Finding one of the point defects in crystals that contain oxygen with the wanted change in volume per atom

Our aim was to identify, among 13 point defects in crystals that contain oxygen, a crystal with a change in volume per atom of 1.8 % to within 0.2 %. Each candidate's change in volume per atom was calculated in turn with r2SCAN in the unnamed code. As a starting point, the distance to the site's neighbours of each candidate, obtained in earlier calculations, is given in the table below.

| candidate | crystal structure | defect | mean distance to neighbours (Å) |
|---|---|---|---|
| HfO2 | P4_2/nmc | 25% V | 1.82 |
| SiGeO4 | Cmmm | Cl-doped, cell of 24 atoms | 2.19 |
| SiGe3O8 | C2/m | Sb-doped, cell of 48 atoms | 1.99 |
| Zn2In2CdO6 | R3m | Mg-doped, cell of 44 atoms | 2.05 |
| CaZn3O4 | R3m | 6.25% F | 2.18 |
| Al5HO8 | P6_3mc | Si-doped, cell of 28 atoms | 2.02 |
| MgMoO4 | C2/m | Ta-doped, cell of 24 atoms | 1.85 |
| TiO2 | C2/m | 12.5% N | 1.89 |
| ZnWO4 | P2/c | 12.5% N | 2.05 |
| SrTiO3 | I4/mcm | Ag-doped, cell of 40 atoms | 2.04 |
| ZnO | zinc blende | Te-doped, cell of 32 atoms | 2.49 |
| SrSiO3 | C2/c | H-doped, cell of 30 atoms | 1.51 |
| CaTiO3 | Pnma | Ta-doped, cell of 40 atoms | 1.97 |

Within point defects in crystals that contain oxygen, earlier results show the distance to the site's neighbours and the change in volume per atom rising together for the most part, with a larger distance to the site's neighbours mostly meaning a larger change in volume per atom, and this informed the order of the search.

The search opened with Te-doped ZnO, which gave 5.8 %. This is too high, so we turned next to a crystal with a smaller distance to the site's neighbours, namely CaZn3O4 with 6.25% F, whose distance to the site's neighbours is 2.18 Å. It gave 1.9 %. With this result the sought crystal had been found, and no further candidates were examined.